Exercise: which of 11 crystals of space group P2/m has a shear modulus of 33 GPa, within 4 GPa? The shear modulus is calculated with PET-OMat-S in UPET 0.3.1, one candidate at a time.

The table lists the volume per atom for each candidate. These values come from earlier calculations.

```
candidate     volume per atom (Å³)
Sc4Fe3CoRh4                  15.43
CrMoTe2C2                    16.69
Y3Sc2AlN6                    12.69
RuMoTe2Se2                   21.76
YScGa2N4                     11.46
ZrHf2TiN4                    11.35
CaScBiTe2Se2                 30.71
Y2Fe3Ru3Si4                  15.13
TiTa2VB4                     11.41
Lu2Fe3Ru3Si4                 14.81
AlCo3Ni4                     11.07
```

Earlier results for crystals of space group P2/m show that those with a larger volume per atom mostly have a lower shear modulus. We use this to choose the next candidate.

For Sc4Fe3CoRh4, the first candidate, we get 57 GPa.

The value is above the target. The next candidate should have a larger volume per atom. We take RuMoTe2Se2, whose volume per atom is 21.76 Å³. The result is 55 GPa.

We are too high. A crystal with a larger volume per atom should help. CaScBiTe2Se2 has 30.71 Å³ and gives 22 GPa.

The results so far and the search rule place the wanted volume per atom between 21.76 Å³ and 30.71 Å³. None of the untried candidates has a volume per atom in that range. The closest result was that of CaScBiTe2Se2, at 22 GPa. The search ends here after three runs.